## Identification among crystals of space group I4/mcm of a crystal with a given effective hole mass

Which of 9 crystals of space group I4/mcm has an effective hole mass of 0.327 mₑ, to within 0.050 mₑ? Candidates are calculated one after another with r2SCAN in the unnamed code.

Previous calculations give the following values of the band gap for the candidates.

```
candidate  band gap (eV)
SrTaNO2             1.21
CsInS2              2.66
KInS2               2.72
GaBiO3              1.79
RbInS2              2.72
SrZrO3              4.23
MgPbS2              0.34
SrB2C2              0.56
AlGaO3              1.14
```

Among crystals of space group I4/mcm, earlier results indicate that a larger band gap mostly goes with a larger effective hole mass. The choice of candidates follows this trend.

1. The first candidate is GaBiO3, whose effective hole mass comes out as 1.536 mₑ.
2. With the value too high, MgPbS2 is chosen next for its smaller band gap of 0.34 eV. The calculation returns 0.329 mₑ.

The result is within the tolerance, and the search ends with this crystal.